# Search among crystals that contain magnesium for a specified band gap

Calculations with PBE in FLEUR MaX-R8.1 were performed for one candidate at a time, in order to identify among 9 crystals that contain magnesium one whose band gap is 2.85 eV, within 0.10 eV. Before the present calculations, all structures had been relaxed using LDA.

Known values of mean atomic mass for the candidates are given in the table.

```
candidate  structure  mean atomic mass (u)
MgAg2           Immm                 80.02
MgZnO2          R-3m                 30.42
MgCd3O4         P3m1                 53.19
MgTe        P6_3/mmc                 75.95
Mg5ZnO6        P-3m1                 23.57
KMgSb         P4/nmm                 61.72
MgTiO3        I4/mcm                 24.03
MgO2            Pa-3                 18.77
MgBe2As2       P-3m1                 38.43
```

Earlier results for crystals that contain magnesium show that those with a higher mean atomic mass mostly have a smaller band gap. This relation was used to guide the choice of candidates.

1. The calculation for MgCd3O4, taken first, gave 0.18 eV.
2. Too low a result led to the choice of a crystal with a lower mean atomic mass, namely MgO2 (18.77 u), which yielded 4.19 eV.
3. Drawing a straight line through the last two results gives a mean atomic mass of about 30.27 u. Calculation of MgZnO2, the nearest remaining candidate at 30.42 u, yielded 2.90 eV.

The result matches the target of 2.85 eV, and the search among the crystals was ended.